## Finding a crystal with a set mean nearest-neighbour distance among crystals of space group P-1

Which of these 10 crystals of space group P-1 has a mean nearest-neighbour distance of 2.36 Å, to within 0.02 Å? We work through them one at a time with PET-OMAD-S in UPET.

The candidates and their known mean atomic mass are listed in the table below.

| candidate | mean atomic mass (u) |
|---|---|
| RuP4 | 45 |
| La3GeI5 | 125 |
| SiGeSn2Se8 | 81 |
| Al2SiO5 | 20 |
| Tl2SiSe3 | 112 |
| LaYN2 | 64 |
| Pd2PtSnTe4 | 130 |
| RhSb2Se8 | 89 |
| HfTa2Nb2C5 | 79 |
| TaVSe5 | 90 |

Earlier results for crystals of space group P-1 show that those with a higher mean atomic mass mostly have a larger mean nearest-neighbour distance. We use this to guide the choice among the candidates. First up is La3GeI5, with a result of 3.03 Å. Above target, so we go to RuP4, whose mean atomic mass is lower at 45 u. Result: 2.21 Å. A linear estimate from the last two results points to a mean atomic mass of about 60 u. The closest remaining candidate is LaYN2, at 64 u. It gives 2.43 Å. No crystal was found in this search. The rule we followed, read together with the values calculated so far, puts the mean atomic mass of the wanted crystal between 45 u and 64 u. We have no untried candidate in that interval, so the search stops. Of everything computed, LaYN2 came nearest, with 2.43 Å.